# Screening crystals of space group I-4m2 by lattice parameter a

Which of 17 crystals of space group I-4m2 has a lattice parameter a of 3.7716 Å, within 0.0100 Å? The lattice parameter a is calculated for one candidate at a time with EAM in LAMMPS 22 Jul 2025. The mean atomic mass of each candidate is already known:

```
candidate  mean atomic mass (u)
FeCoPt2                  126.23
CoCuPt2                  128.16
CoNiCuMo                  69.28
CoNi2Cu                   59.97
CoNiPt2                  126.95
AlCuPt2                  120.17
FeCo2Ni                   58.10
FeCoNi2                   58.04
AlCu2Pt                   87.29
CoNiCu2                   61.18
Ni2PdPt                  104.72
FeCoPd2                   81.90
Cu2AgPt                  107.51
CoNi2Pd                   70.68
AlCuAu2                  121.12
Ni2AuPd                  105.19
NiCu2Ag                   73.41
```

Earlier calculations on crystals of space group I-4m2 show mean atomic masses and lattice parameters a rising mostly together: a higher mean atomic mass tends to come with a larger lattice parameter a. The search relies on this. CoNiCuMo is calculated first and gives 3.5465 Å. The last result is below the target, so AlCuPt2 follows, whose mean atomic mass of 120.17 u is higher. It yields 3.8392 Å. Drawing a straight line through the last two points gives a mean atomic mass of about 108.42 u for the target. Cu2AgPt, with 107.51 u, is the nearest remaining candidate and gives 3.7764 Å. With this result, the crystal fits the target of 3.7716 Å, and no further candidates are needed. The search took three runs.